The question here is which biaxial strain in the (010) plane brings the strain normal to the plane of Sr2Si (Pnma) to 1.0 %, within 0.1 %. I ran PET-MAD-S 1.6 in UPET to find it. The available runs cover -1.5, -0.75, +0.75 and +1.5 % and nothing in between.

The first run, at +1.5 %, gives -0.8 %. At this point the value was too low, and it is known that a crystal that is stretched in a plane usually gets thinner across it. Following that, I tried +0.75 %, which gave -0.4 %. A linear estimate gives about -1.87 %. The nearest available setting is -1.5 %, and there the value is 1.0 %. That is close enough, so no further runs were needed.

For reference, here are all the runs from this entry, in the order they were made.

```json
[
  {"strain (%)": 1.5, "normal strain (%)": -0.8},
  {"strain (%)": 0.75, "normal strain (%)": -0.4},
  {"strain (%)": -1.5, "normal strain (%)": 1.0}
]
```